### Biaxial strain in the (001) plane as a means to set the density of Mg3FeSi2O8 (Pmc2_1)

We determine, with MACE-MPA-0 in MACE, the biaxial strain in the (001) plane at which Mg3FeSi2O8 (Pmc2_1) attains a density of 3.34 g/cm³ to within 0.01 g/cm³. Calculations are available only at -1, 0, +1 and +2 %.

At 0 %, the result is 3.38 g/cm³. Because stretching a crystal usually lowers its density, a value that is too high points to +2 %. It gives 3.31 g/cm³. A linear estimate from the last two runs points to about +1.1 %. We run the nearest setting, +1 %, and obtain 3.34 g/cm³. This is within tolerance, and the search ends.